# Strain along [110] under uniaxial stress required for a target band gap in HfO2 (rutile)

The question considered is which strain along [110] under uniaxial stress brings the band gap of HfO2 (rutile) to 4.080 eV, with a tolerance of 0.006 eV. It is answered by revPBE calculations in Quantum ESPRESSO. Before the present calculations, each structure was relaxed with PBEsol. The search is restricted to the computed settings, namely 0, +1, +2 and +3 %.

The run at +1 %, the first of the series, gives 4.121 eV.
This is above the target. Since one run does not show which direction to take, a second run is made at +3 %, giving 4.042 eV.
A linear estimate from the last two results places the target near +2.0 %. The closest setting, +2 %, gives 4.081 eV.
With this result the target of 4.080 eV is met within the tolerance, and the search ends.